For AlRh (CsCl type), we look for the pressure that brings the shear modulus to 100.6 GPa, within 0.6 GPa. Each setting is calculated with PET-OMAD-S, using UPET. Possible runs are restricted to the settings 0, 1.5, 3 and 6 GPa.

A first calculation at 0 GPa gives 99.1 GPa.

Next run: 3 GPa, which gives 104.8 GPa. It was chosen because the first run used a setting at one end of the range and gave too low a value, so all remaining candidates lie on one side.

With the target between the values at 0 GPa and 3 GPa, the next calculation is at 1.5 GPa. It gives 101.9 GPa.

No available setting meets the tolerance. The target 100.6 GPa falls between the results of the neighbouring settings 0 GPa and 1.5 GPa. Of these, 1.5 GPa comes closest, at 101.9 GPa. Drawing a straight line between the two results, the target would be reached at about 0.8 GPa.